Finding the biaxial strain in the (0001) plane at which Al2PN (P3m1) reaches a given mean nearest-neighbour distance

For Al2PN (P3m1), the biaxial strain in the (0001) plane was sought at which the mean nearest-neighbour distance equalled 2.0195 Å to within 0.0010 Å. The runs used PBEsol in VASP. The workflow allowed runs at -2, -1, 0, +1 and +2 % and at no other settings.

Starting at 0 %, the calculated value was 2.0250 Å.

At this point the result was too high. It is known that stretching a crystal usually moves its atoms apart. The search therefore moved to -1 %, which gave 2.0196 Å. This met the tolerance, and no further runs were needed. In total, two runs were made.